The aim is to identify which of 10 crystals of space group P2_1 has a density of 7.23 g/cm³, to within 0.20 g/cm³. The density is calculated with PBE in Quantum ESPRESSO, one candidate at a time.

The mean atomic mass of each candidate is already known and is listed in the following table.

| candidate | mean atomic mass (u) |
|---|---|
| YAlGaN3 | 37.94 |
| FeCoSi2 | 42.74 |
| CoPdSi2 | 55.38 |
| SiGeN2O | 28.95 |
| GaFe2Sb | 75.79 |
| CoRuSn2 | 99.36 |
| CoRuSi2 | 54.04 |
| LiAgGeS3 | 47.27 |
| NiPdSiGe | 66.46 |
| RbBiP2Se6 | 83.02 |

For crystals of space group P2_1, previous results suggest that the mean atomic mass and the density tend to rise together: those with a higher mean atomic mass mostly have a higher density. This serves as a guide in the present search.

1. The first candidate is FeCoSi2, with a density of 6.45 g/cm³.
2. This value is too low, so a crystal with a higher mean atomic mass is considered next: CoRuSi2, whose mean atomic mass is 54.04 u. It gives 7.33 g/cm³.

As this value is within the tolerance of the target, the search is concluded, and this crystal is the one sought.